To find the thickness of a film with (100) faces that gives Al2AsP (P-4m2) a minimum direct gap of 1.195 eV within 0.030 eV, I ran a series of PBE calculations with Quantum ESPRESSO. Only a fixed set of settings could be run, namely 6, 9.9, 13.9 and 17.9 Å.

The first run, at 13.9 Å, gave 1.262 eV. The value was too high. Since one run alone does not indicate the direction, a second run followed at 9.9 Å, giving 1.175 eV. This is within the tolerance, so the search ended there after two runs.